The aim here is to find the strain along [100] under uniaxial stress at which Al2CoRh (P4/mmm) has a density of 7.120 g/cm³, within 0.005 g/cm³, using MACE-MPA-0 calculations in MACE. No intermediate settings are available, as runs are limited to -1.5, -0.75, 0, +0.75 and +1.5 %.

The search begins with a run at 0 %. The result is 7.071 g/cm³. At this point the result is too low. It is known that stretching a crystal usually lowers its density, so the search moves to −1.5 %, obtaining 7.119 g/cm³. This lies within the tolerance, so the search ends.